Target substitution energy among sulfur-doped crystals that contain selenium

Target: a substitution energy of -0.26 eV within 0.02 eV, among 8 sulfur-doped crystals that contain selenium. Each candidate is calculated in turn with rVV10 in the unnamed plane-wave code. Earlier calculations give the following values of change in volume per atom for the candidates:

```
candidate   crystal structure                     defect  change in volume (%)
GeSe                     Pnma  S-doped, cell of 32 atoms                -0.581
AuSe                     C2/m  S-doped, cell of 24 atoms                -0.733
Bi3SbTe5Se                R3m  S-doped, cell of 40 atoms                -0.408
WMo3Te4Se4               P3m1  S-doped, cell of 36 atoms                -1.188
Pt5Te2Se8                C2/m  S-doped, cell of 30 atoms                -0.543
TaSe2                     R3m  S-doped, cell of 24 atoms                -0.892
VSe2                CdI2 type  S-doped, cell of 27 atoms                -0.728
WMoTe2Se2                P3m1  S-doped, cell of 36 atoms                -0.489
```

Among sulfur-doped crystals that contain selenium, those with a larger change in volume per atom have mostly had a higher substitution energy in earlier results, and the choice of candidates follows this.

First candidate: S-doped Pt5Te2Se8, giving -0.12 eV.

Since the value is too high, the search moves to a smaller change in volume per atom: S-doped VSe2 (-0.728 %), giving -0.53 eV.

A straight line through the last two points calls for a change in volume per atom of about -0.606 %. S-doped GeSe, whose change in volume per atom is -0.581 %, comes nearest and gives -0.31 eV.

Change in volume per atom of the wanted crystal, as inferred from the results and the search rule: between -0.581 % and -0.543 %. No untried candidate lies in this range, so the search stops here. The closest value, -0.31 eV, belongs to S-doped GeSe.